### The mean nearest-neighbour distance of crystals of space group Cm: a screening study

The task is to find, among 10 crystals of space group Cm, a crystal with a mean nearest-neighbour distance of 1.83 Å, within 0.02 Å. Candidates are calculated one at a time with SevenNet-l3i5 in SevenNet.

The mean atomic mass of each candidate is already known and is listed below.

\begin{tabular}{lr}
\hline
candidate & mean atomic mass (u) \\
\hline
Ta2O5 & 63 \\
YScGaN3 & 41 \\
ScGa2InO6 & 40 \\
ZnHgS2 & 83 \\
Sc2SiSnO7 & 32 \\
AlGa3In2N6 & 46 \\
Zn6Al3GaO12 & 33 \\
Ga6SbAs3P2 & 69 \\
TaNbP2 & 84 \\
Ga2InP3 & 58 \\
\hline
\end{tabular}

In earlier results for crystals of space group Cm, the mean nearest-neighbour distance is mostly larger when the mean atomic mass is higher. This relation is used to select the next candidate.

The first candidate is Zn6Al3GaO12, with a calculated mean nearest-neighbour distance of 1.95 Å.

With the result too high, the search turns to a lower mean atomic mass. Sc2SiSnO7, with 32 u, gives 1.84 Å.

At 1.84 Å, the result for Sc2SiSnO7 meets the target. In total, two runs were made.